The target is a maximum gap near the Fermi level of 1.558 eV, with a tolerance of 0.050 eV, and the candidates are 9 point defects in crystals that contain indium. Their maximum gap near the Fermi level is calculated one by one with HSE06 in VASP 6.6.1.

The distance to the site's neighbours of each candidate, known from earlier calculations, is listed in the table below.

```json
[
  {"candidate": "InAgO2", "crystal structure": "R-3m", "defect": "Hg-doped, cell of 28 atoms", "mean distance to neighbours (Å)": 2.35},
  {"candidate": "AgInTe2", "crystal structure": "P-4m2", "defect": "Si-doped, cell of 32 atoms", "mean distance to neighbours (Å)": 2.59},
  {"candidate": "In2Ge2O7", "crystal structure": "C2/m", "defect": "25% Si", "mean distance to neighbours (Å)": 1.64},
  {"candidate": "InCuTe2", "crystal structure": "I-42d", "defect": "5% Bi", "mean distance to neighbours (Å)": 2.75},
  {"candidate": "Sc2GaIn2N5", "crystal structure": "R3m", "defect": "6.67% C", "mean distance to neighbours (Å)": 2.28},
  {"candidate": "InAs", "crystal structure": "zinc blende", "defect": "6.25% B", "mean distance to neighbours (Å)": 2.17},
  {"candidate": "InCuO2", "crystal structure": "R-3m", "defect": "12.5% S", "mean distance to neighbours (Å)": 2.13},
  {"candidate": "Ga2In3P5", "crystal structure": "I-4m2", "defect": "10% Te", "mean distance to neighbours (Å)": 2.78},
  {"candidate": "In2O3", "crystal structure": "R-3c", "defect": "25% Au", "mean distance to neighbours (Å)": 2.21}
]
```

Earlier results suggest a useful rule for point defects in crystals that contain indium: where the distance to the site's neighbours is larger, the maximum gap near the Fermi level is mostly smaller. The search followed this rule in choosing candidates.

1. The search begins with Hg-doped InAgO2, for which the calculation gives 1.208 eV.
2. Since the result lies below the target, the next candidate should have a smaller distance to the site's neighbours. This is In2O3 with 25% Au, with 2.21 Å, and its calculation gives 1.585 eV.

This crystal therefore meets the target of 1.558 eV, and no further candidates need to be examined.